# Value of biaxial strain in its plane giving a required mean nearest-neighbour distance for Sb8Te5Se6S (single layer)

Runs with LDA in VASP 6.6.1 determine at which biaxial strain in its plane the mean nearest-neighbour distance of Sb8Te5Se6S (single layer) comes to 2.7259 Å, within 0.0005 Å. The settings open to calculation are 0, +1, +2 and +3 %, and no others.

At +2 % the result is 2.7293 Å.

This is too high, and one run does not show which way to go. A second run at +3 % gives 2.7258 Å.

That is close enough to the target, so the search stops here.

An interpolation between runs gives about +2.97 % for exactly 2.7259 Å.